For PbBi5 (P-62m), which pressure gives a lattice parameter a of 6.0379 Å? Within 0.0090 Å is close enough. Calculations with PBE+D3 in CP2K will tell. Only a fixed set of settings is allowed: 0, 1.5, 3, 4.5 and 6 GPa.

We start at 0 GPa. The result is 6.1819 Å. The current value is too high. It is known that pressure usually shortens the lattice parameters. This points towards 1.5 GPa, which gives 6.1282 Å. From the last two runs, a linear estimate gives roughly 4.0 GPa. The closest setting we can use is 4.5 GPa. There the value is 6.0390 Å. This meets the target of 6.0379 Å. We stop here.

The table below lists every run described above, in the order in which they were made.

| pressure (GPa) | a (Å) |
|---|---|
| 0 | 6.1819 |
| 1.5 | 6.1282 |
| 4.5 | 6.0390 |